For NbPd3 (I4/mmm), the biaxial strain in the (100) plane is sought that gives a strain normal to the plane of 1.770 % to within 0.300 %. Each setting is evaluated with PET-OMat-S in UPET. Because the runs were restricted to -2.4, -1.2, +1.2 and +2.4 %, intermediate settings are not considered here.

The search begins at +2.4 %, where the result is -2.924 %. Given that a crystal that is stretched in a plane usually gets thinner across it, and that the present value is too low, the setting +1.2 % follows. Its result is -1.502 %.

From a straight line through the latest two points, the target is expected at about -1.6 %. The next run therefore uses -1.2 %, the closest available setting, and yields 1.582 %. This lies within the tolerance, and the search ends.

In order of execution, the runs are summarized in the table below.

| strain (%) | normal strain (%) |
|---|---|
| 2.4 | -2.924 |
| 1.2 | -1.502 |
| -1.2 | 1.582 |